NaNO3 (R-3c): setting the maximum zone-centre phonon frequency without LO shift through the choice of pressure

To find the pressure at which NaNO3 (R-3c) has a maximum zone-centre phonon frequency without LO shift of 1442.4 cm⁻¹ (within 3.0 cm⁻¹), I ran a series of PBEsol calculations in VASP. Runs are possible at 0, 2, 4, 6 and 8 GPa and at no other settings.

At 8 GPa, the calculation gives 1468.1 cm⁻¹. An extreme setting was used first, and the value it produced is too high. The remaining options are all on one side, so the next run is at 4 GPa, with the result 1443.1 cm⁻¹. The result is within the tolerance, which ends the search after two runs.